Our question concerns Cd4Te2SeS (Pm): which pressure yields a lattice parameter a of 7.318 Å within 0.005 Å? We proceed by running PBE calculations in GPAW 26.7.0. Since calculations could be done at 0, 0.5, 1 and 2 GPa only, the question must be answered among these values.

Starting at 0.5 GPa, we find 7.292 Å. At present the result is too low. We know that pressure usually shortens the lattice parameters, and this points towards 0 GPa. That setting gives 7.318 Å. This lies within the tolerance, so 7.318 Å counts as reached after two runs in total.